Finding the biaxial strain in the (0001) plane that gives Hf4Al2CN (P-3m1) a target mean nearest-neighbour distance

At which biaxial strain in the (0001) plane does the mean nearest-neighbour distance of Hf4Al2CN (P-3m1) come to 2.4148 Å, within 0.0009 Å? Calculations with PET-OMat-S in UPET answer this. Results are available for -2.4, -1.6, -0.8 and 0 %, and nowhere in between.

At -1.6 %, the starting run gives 2.4207 Å. It is known that stretching a crystal usually moves its atoms apart. With the current value too high, the next setting is -2.4 %, and it gives 2.4144 Å. This is within the tolerance, so the search ends here.